### The pressure needed for a given volume per atom of Nd2TiZnO6 (P4/mmm)

To find the pressure at which Nd2TiZnO6 (P4/mmm) has a volume per atom of 11.527 Å³ within 0.060 Å³, runs at several settings are calculated with rigid-ion Morse in LAMMPS. Calculations are available only at 0, 5, 10 and 15 GPa.

The first run, at 0 GPa, gives 12.323 Å³. So far the value is too high. It is known that pressure lowers the volume per atom, and this points to 5 GPa as the next setting. The calculation there gives 11.945 Å³.

On a straight line through the last two runs, the target falls at roughly 10.5 GPa. The next run is therefore at 10 GPa, which gives 11.627 Å³. The last step helped but fell short, so 15 GPa, further on, comes next. It yields 11.352 Å³. The search ends without a match. Between 10 GPa and 15 GPa, two adjacent settings, the result crosses the target of 11.527 Å³, although neither comes within the tolerance. Of the two, 10 GPa comes closest with 11.627 Å³. Interpolating linearly gives a setting of about 11.8 GPa.